Which of the crystals of four elements has the wanted formation energy?

The task is to find, among 12 crystals of four elements, a crystal whose formation energy is -0.87 eV/atom. A deviation of 0.08 eV/atom is allowed. The calculations use HSE06 in the unnamed code, one crystal after another.

The mean atomic mass is known in advance for each crystal. Here are the values.

```json
[
  {"candidate": "ScGa2InO6", "structure": "Imm2", "mean atomic mass (u)": 39.5},
  {"candidate": "Ba2Al3FeO8", "structure": "P3", "mean atomic mass (u)": 38.5},
  {"candidate": "ZnCdSi2As4", "structure": "I-4", "mean atomic mass (u)": 66.7},
  {"candidate": "Cu2AuPd6Sn3", "structure": "Pmmm", "mean atomic mass (u)": 109.9},
  {"candidate": "MgCdPb2N4", "structure": "I-4", "mean atomic mass (u)": 75.9},
  {"candidate": "RbGaSbH", "structure": "P3m1", "mean atomic mass (u)": 69.5},
  {"candidate": "Sr2NiCuP2", "structure": "P-6m2", "mean atomic mass (u)": 59.9},
  {"candidate": "AlGa3As3P", "structure": "Pmm2", "mean atomic mass (u)": 61.5},
  {"candidate": "MgBeSi2As4", "structure": "I-4", "mean atomic mass (u)": 48.6},
  {"candidate": "MgCd4Te4Se", "structure": "R3m", "mean atomic mass (u)": 106.3},
  {"candidate": "Sr2CaRuO6", "structure": "I4/m", "mean atomic mass (u)": 41.2},
  {"candidate": "MgAg2GeSe4", "structure": "I-4", "mean atomic mass (u)": 78.6}
]
```

Among crystals of four elements, a higher mean atomic mass mostly goes with a higher formation energy. This is known from earlier results, and it guides our choice.

The first candidate is Cu2AuPd6Sn3. Its formation energy comes out as -0.51 eV/atom.

The value exceeds the target. Next is MgCd4Te4Se, with a lower mean atomic mass, namely 106.3 u. The calculation gives -0.71 eV/atom.

The result lies above the target. So we turn to MgAg2GeSe4, which has a lower mean atomic mass of 78.6 u. Its value is -0.58 eV/atom.

The value for MgAg2GeSe4 went away from the target. The mean atomic mass is clearly not the only factor. The search continues. We are too high. A crystal with a lower mean atomic mass should help. MgCdPb2N4 has 75.9 u and gives 0.45 eV/atom.

For MgCdPb2N4 the value moved the wrong way. The rule of thumb fails here. The mean atomic mass alone does not decide the result. We continue. We are too high. A crystal with a lower mean atomic mass should help. Sr2CaRuO6 has 41.2 u and gives -2.16 eV/atom.

A straight line through the last two results puts the target at a mean atomic mass of about 58.4 u. Of the crystals left, Sr2NiCuP2 comes nearest, with 59.9 u. It gives -0.90 eV/atom.

Done. Sr2NiCuP2 gives -0.90 eV/atom, which meets the target of -0.87 eV/atom.